At what biaxial strain in the (010) plane would the volume per atom of MnFeNiPt (Pmmm) reach 11.888 Å³, within 0.020 Å³? Calculations with PBEsol in VASP 6.6.1 were used to find out. Only a fixed set of settings was available for the simulations: -1.5, 0, +1.5 and +3 %.

At +3 %, the starting point, the result was 12.358 Å³. With the current value too high, the search drew on a basic fact: stretching a crystal usually gives it more volume. Following it, the next run was made at +1.5 % and gave 12.214 Å³. Drawing a straight line through the two latest results suggested about −1.9 %. The nearest setting, −1.5 %, gave 11.896 Å³. That was close enough to 11.888 Å³, and the search ended after three runs.